**Finding the share of Zn replaced by Mg that gives Zn2SiGeN4 (P2_1) the lattice parameter a we want**

This example shows how to search for the share of Zn replaced by Mg that brings the lattice parameter a of Zn2SiGeN4 (P2_1) to 5.3637 Å, within 0.0020 Å. Each run is a PBEsol calculation in VASP. Each calculation has to use one of the settings listed here: 0, 25, 50, 75 and 100 %.

Our first calculation is at 0 %. The result is 5.3448 Å.

As the first run was made at an end of the range and fell short, there is just one direction left to explore. Trying 50 % gives 5.3643 Å. This lies within the tolerance, so the search is finished after two runs.